The target is a density of 5.05 g/cm³ (within 0.01 g/cm³) for Ga5As3P2 (I-4m2). Calculations with LDA in VASP 6.6.1 locate the required biaxial strain in the (001) plane. Runs are available at -2.4, -1.6, -0.8 and 0 % and at no intermediate values.

Starting from -1.6 %, the result is 5.10 g/cm³. The value so far is too high. Since stretching a crystal usually lowers its density, the next run uses 0 % and gives 5.01 g/cm³.

From a straight line through the two latest results, the target lies near -0.71 %. We use -0.8 %, the closest setting, and obtain 5.05 g/cm³. Since this matches the target of 5.05 g/cm³ within the tolerance, no further runs are needed.